We determine the share of Br replaced by H for which the longitudinal speed of sound of KBr (rock salt) comes to 3.97 km/s, within 0.07 km/s, by a sequence of calculations with PBEsol in Quantum ESPRESSO. At settings other than 0, 25, 75 and 100 %, no runs could be done.

The calculation at 0 % serves as a starting point and gives 3.09 km/s.

At the outermost setting the first result falls short of the target. The remaining candidates all lie on one side of it, so 75 % follows, with the result 3.98 km/s.

With this value the tolerance is met, and the search is complete.

Between the runs, exactly 3.97 km/s is reached at an interpolated setting of about 74.2 %.